I want to find, among 12 crystals of two elements, one with a density of 5.38 g/cm³, within 0.10 g/cm³. I compute the candidates one after another with GFN1-xTB in tblite.

The mean atomic mass is already known for each candidate:

| candidate | structure | mean atomic mass (u) |
|---|---|---|
| BP | R-3m | 20.9 |
| Ge5C3 | P-43m | 49.9 |
| Ag2I3 | R-3c | 119.3 |
| SiGe3 | P-3m1 | 61.5 |
| SiSn | P3m1 | 73.4 |
| TiN | rock salt | 30.9 |
| SiGe3 | R3m | 61.5 |
| BP | rock salt | 20.9 |
| Si7Ge5 | P3m1 | 46.6 |
| Ge3Sn | C2/m | 84.1 |
| Ti2C | Fd-3m | 35.9 |
| GeSn3 | R3m | 107.2 |

Earlier results for crystals of two elements show that those with a higher mean atomic mass mostly have a higher density. I use this to guide the choice of the next candidate.

I start with SiGe3 (R3m). Its density comes out as 4.30 g/cm³. Too low. The next candidate has a higher mean atomic mass: GeSn3 (107.2 u). The result is 5.71 g/cm³. Since the result exceeds the target, I choose Ge3Sn, with a lower mean atomic mass of 84.1 u. It yields 5.34 g/cm³. The result is close enough to 5.38 g/cm³, so this crystal is my answer.